### Screening crystals that contain oxygen for a target quasiparticle mass enhancement

Calculations with PBEsol+DMFT in w2dynamics 1.1.5 on the bands of Quantum ESPRESSO 7.5, one candidate at a time, look for a quasiparticle mass enhancement of 1.414 within 0.060 among 11 crystals that contain oxygen. Structures were relaxed beforehand with r2SCAN. The calculations assume a paramagnet at 600 K. Earlier calculations give the maximum lasting d-shell moment of each candidate:

```
candidate   structure  max. lasting moment of a d shell (μB)
Fe4C3O           R-3m                                    1.3
CuPtO2           R-3m                                    0.5
SrLaTi2O6       I-42m                                    0.2
BaRu2O6         P-31m                                    0.7
Sr3Ru2O7       I4/mmm                                    1.2
CoNiO2           R-3m                                    0.5
Ba2HfNbO6        R-3m                                    0.3
Ca3V2O7        I4/mmm                                    0.4
AlNi2Cu3O6       C2/m                                    1.7
CuPb2O3          Immm                                    0.1
ZrHf4Ti3O4         Cm                                    0.1
```

Previous results for crystals that contain oxygen mostly pair a larger maximum lasting d-shell moment with a larger quasiparticle mass enhancement, and candidates are chosen accordingly.

Starting with CuPtO2: quasiparticle mass enhancement 1.912. Above the target, so a smaller maximum lasting d-shell moment is tried next. CuPb2O3, at 0.1 μB, gives 1.234. The last two results, joined linearly, point to a maximum lasting d-shell moment of about 0.2 μB. Of those left, SrLaTi2O6 is closest (0.2 μB). Result 1.378. Match found after three runs: this crystal meets 1.414 within tolerance.